This section looks for a density of 12.71 g/cm³, within 0.40 g/cm³, among 15 crystals that contain nitrogen. We compute the density of each candidate separately, with PBE in VASP.

The known mean atomic mass of the candidates is as follows.

| candidate | structure | mean atomic mass (u) |
|---|---|---|
| MgSi3N2 | R-3m | 22.8 |
| Y3AlN4 | I4/mmm | 43.7 |
| TaW2N4 | C2/m | 86.4 |
| Zr3AlN4 | I4/mmm | 44.6 |
| Hf2TaN3 | P4mm | 96.7 |
| AlIn3N2 | P-6m2 | 66.6 |
| La2AsN | P4/mmm | 91.7 |
| YAl2N3 | I4/mmm | 30.8 |
| Zn3InN3 | Pm-3m | 50.4 |
| Y2AlN3 | P321 | 41.1 |
| Zn2Sn5N | I4/mmm | 92.3 |
| Ca2Ge3N | P4/mmm | 52.0 |
| Ga5N2 | P6/mmm | 53.8 |
| B3N | P-4m2 | 11.6 |
| Hf2NbN2 | P6/mmm | 95.6 |

Earlier results for crystals that contain nitrogen show that those with a higher mean atomic mass mostly have a higher density. This guides the choice of candidate.

The first candidate is Y3AlN4. Its density comes out at 5.39 g/cm³.

This lies below the target. We therefore try Hf2TaN3, whose mean atomic mass is higher, at 96.7 u. Its result is 12.61 g/cm³.

This is the crystal that was sought.